We have 9 crystals of two elements. We want one whose band gap is 1.5 eV, give or take 0.1 eV. Candidates are calculated one by one with revPBE+D3(BJ) in SIESTA 5.4.2.

Below is the mean nearest-neighbour distance for each candidate. These values come from earlier calculations.

| candidate | mean nearest-neighbour distance (Å) |
|---|---|
| CdSe (wurtzite) | 2.6475 |
| Ge3N4 (I-43d) | 1.8721 |
| Si3N4 (I-43d) | 1.7433 |
| ZnS (wurtzite) | 2.3386 |
| In2O3 (R-3c) | 2.1588 |
| CdS (wurtzite) | 2.5326 |
| Al2O3 (R-3c) | 1.8555 |
| CdTe (wurtzite) | 2.8167 |
| CdS (zinc blende) | 2.5379 |

We use a rule from earlier results for crystals of two elements. A larger mean nearest-neighbour distance usually comes with a smaller band gap. This guides the choice. CdSe comes first. Its band gap is 0.9 eV. The result is below the target. We move to CdS (zinc blende), with a smaller mean nearest-neighbour distance of 2.5379 Å. Its result is 1.4 eV. This is the crystal we were looking for.